The target is a volume per atom of 8.681 Å³ for SiGeO4 (P2/c), with a tolerance of 0.020 Å³, and the setting to be varied is the biaxial strain in the (001) plane. The calculations are done with PET-OMAD-S in UPET 0.3.1. The calculations are possible at the settings -1, 0, +1 and +2 % and at no others.

At 0 %, the first run gives a value of 8.446 Å³.

Stretching a crystal usually gives it more volume, as is known from physics. With the current value too low, this fixes the side on which the next setting lies, and +2 % was therefore run. Its result was 8.684 Å³.

With this result the target of 8.681 Å³ is met within the tolerance, and the search ends.

If the results are interpolated, the setting for exactly 8.681 Å³ comes out at roughly +1.97 %.